For MnAlCo2 (Heusler), the biaxial strain in the (001) plane giving a volume per atom of 11.082 Å³ (within 0.010 Å³) is determined by PBEsol calculations in GPAW 26.7.0. Results can be obtained for -1.5, -0.75, 0, +0.75 and +1.5 %, but not for intermediate or other settings.

A first run at 0 % gives 11.207 Å³. Because stretching a crystal usually gives it more volume, a value that is too high points to the next setting, -0.75 %. It gives 11.143 Å³.

A straight line through the two latest results meets the target near -1.46 %, so -1.5 % is run next. It gives 11.082 Å³. The result is within tolerance, which ends the search after three runs.